# Screening crystals of two elements by band gap

Here the question is which of 10 crystals of two elements reaches a band gap of 6.99 eV, within 0.20 eV. We answer it by calculating one candidate after another with QSGW in VASP. Before these calculations, the crystal structures had been relaxed with r2SCAN+rVV10.

For every candidate, the mean atomic mass is available beforehand and appears in the table below.

| candidate | structure | mean atomic mass (u) |
|---|---|---|
| BN | P-6m2 | 12.4 |
| PtS2 | P6_3mc | 86.4 |
| GeSe | Pnma | 75.8 |
| TiS2 | P6_3mc | 37.3 |
| BN | zinc blende | 12.4 |
| CoCl2 | CdI2 type | 43.3 |
| BN | NiAs type | 12.4 |
| ZrS2 | P6_3mc | 51.8 |
| PbS2 | P6_3mc | 90.4 |
| GeS | Pnma | 52.3 |

The choice follows a trend from earlier results for crystals of two elements: those with a higher mean atomic mass mostly have a smaller band gap.

The first candidate is PbS2, and its band gap is 0.88 eV.

To raise the result, the next candidate is BN (P-6m2), whose mean atomic mass of 12.4 u is lower. It gives 7.06 eV.

The search therefore ends with this crystal, after two runs.